Tuning the transverse strain of ZrTiGe2O6 (R3m) through the strain along [0001] under uniaxial stress

This search seeks the strain along [0001] under uniaxial stress for which the transverse strain of ZrTiGe2O6 (R3m) equals -0.47 % within 0.05 %. All runs are PBEsol calculations in GPAW. Only the settings -2.4, -1.2, +1.2 and +2.4 % are available for calculation.

Starting at -2.4 %, the result is 0.50 %. The last result was too high. The relevant physical fact is that a crystal that is stretched in one direction usually shrinks across it. Accordingly, -1.2 % was chosen next. This run gave 0.25 %.

The last two runs, joined by a straight line, point to about +2.3 %. The closest available setting, +2.4 %, gives -0.47 %. The target is met within the tolerance. The search ends with this run.